The task is to find, among 11 crystals that contain aluminium, a crystal whose band gap is 3.6 eV, with a tolerance of 0.1 eV. Each candidate is calculated in turn using r2SCAN in the unnamed plane-wave code.

Earlier calculations give the mean nearest-neighbour distance for every candidate, as set out in the following table.

```
candidate     structure  mean nearest-neighbour distance (Å)
Al3Cu2Sn           Fmm2                               2.5808
Li2TiAl         Heusler                               2.6725
AlGaIn2As2P2       Fmm2                               2.4565
Al3NiPtRu          P4mm                               2.5439
ScAl3N4            Amm2                               1.8969
AlIn2BP4             Cm                               2.2316
Ti2AlN         P6_3/mmc                               2.2631
Al3InAsP3          Pmm2                               2.4126
Al2CuPt3         P4/mmm                               2.6123
YAlGaN3            P3m1                               2.1647
AlGaAs2N4          P3m1                               1.9109
```

Within crystals that contain aluminium, earlier calculations suggest that a larger mean nearest-neighbour distance usually comes with a smaller band gap. That tendency guides which candidate is tried next.

Starting with Li2TiAl, we obtain a band gap of 0.0 eV. That is too low, so the next candidate is a crystal with a smaller mean nearest-neighbour distance: ScAl3N4, whose mean nearest-neighbour distance is 1.8969 Å. It gives 3.6 eV. This crystal meets the requirement, and the search is complete.